Finding the pressure at which the mean nearest-neighbour distance of KCdF3 (cubic perovskite) is 2.3429 Å, within 0.0050 Å, took several SevenNet-l3i5+D3(BJ) calculations in SevenNet 0.13.0, which I describe below. The settings open to us are 0, 3, 6 and 12 GPa, and no other values can be run.

The first run, at 0 GPa, gave 2.4033 Å. The value so far was too high, and since pressure usually brings the atoms closer together, the next setting had to lie on the side that corrects this. I chose 3 GPa, which gave 2.3680 Å. The last two runs, joined by a straight line, point to about 5.1 GPa. I ran the nearest setting available, 6 GPa, which came out at 2.3395 Å. Since this lies within the tolerance, the search was complete after three runs.